At what pressure is the Fermi velocity of HfMoN2 (P-6m2) equal to 2.19 ×10⁵ m/s, within 0.01 ×10⁵ m/s? We settle this with LAK calculations in VASP. In this set of calculations, runs are possible at 0, 3, 6, 9 and 12 GPa and nowhere in between.

At 0 GPa, the first result is 2.03 ×10⁵ m/s.

We started at the edge of the range and landed too low. From here the search can only go one way, so we try 3 GPa. This gives 2.07 ×10⁵ m/s.

A linear estimate from the last two points puts the target near 12.0 GPa, so we run at 12 GPa, the closest setting, and get 2.19 ×10⁵ m/s.

That meets the target, so we stop after three runs.